This example searches among 11 crystals of space group P-43m. The goal is a volume per atom of 17.050 Å³, within 0.900 Å³. Each run calculates one candidate with PBEsol in CP2K. The table lists the known mean atomic mass of each candidate.

```
candidate,mean atomic mass (u)
TaCu3Te4,110.25
B4SbAs3,48.72
GaAl3As4,56.29
GaIn3Sb4,112.65
AlB3N4,14.43
Cd3HgTe4,131.03
LiAlF4,18.32
Al4PN3,22.62
Y4MgP4O,51.98
Ta4Ge3C,119.21
B4Sb3P,54.94
```

For crystals of space group P-43m, earlier results link the two properties: a higher mean atomic mass mostly comes with a larger volume per atom. This tells us which candidate to try. The first candidate is AlB3N4. Its volume per atom comes out as 7.020 Å³. The result lies below the target. So we turn to B4Sb3P, which has a higher mean atomic mass of 54.94 u. Its value is 16.505 Å³. This crystal is the one we were looking for.